Shear strain between [010] and [100] as a handle on the band gap of SbSI (Pnma)

The question here is which shear strain between [010] and [100] brings the band gap of SbSI (Pnma) to 1.71 eV, with a tolerance of 0.01 eV. The runs were done with r2SCAN+rVV10 in VASP. Before these calculations, all structures had been relaxed with PBE+D3(BJ). Runs are possible only at the following settings: 0, +1.5, +3 and +4.5 %.

We start at +3 % and obtain 1.75 eV.
The result lies too high. A single run shows no direction, so we add one at +1.5 %, giving 1.78 eV.
From the last two runs, a linear estimate places the target at about +5.0 %. At +4.5 %, the nearest available setting, we obtain 1.71 eV.
This is within the tolerance, so the search ends here.

The table below lists every run described above, in the order in which it was made.

```
strain (%)  band gap (eV)
3                    1.75
1.5                  1.78
4.5                  1.71
```